Strain along [100] under uniaxial stress and the transverse strain of SiO2 (rutile): locating a target value

Find the strain along [100] under uniaxial stress for which the transverse strain of SiO2 (rutile) equals 0.35 %, within 0.07 %. The calculations use PET-OMat-S and run in UPET 0.3.1. The allowed settings are -3, -1.5, +1.5 and +3 %. We cannot run a calculation at any other setting.

The first setting is -3 %. The value there is 0.72 %.

We have a value that is too high. It is known that a crystal that is stretched in one direction usually shrinks across it. This points to +1.5 % as the next setting. That run gives -0.33 %.

A linear estimate from the last two runs gives about -1.4 %. The nearest available setting is -1.5 %. There we get 0.37 %.

The result lies within the tolerance. We are done after three runs.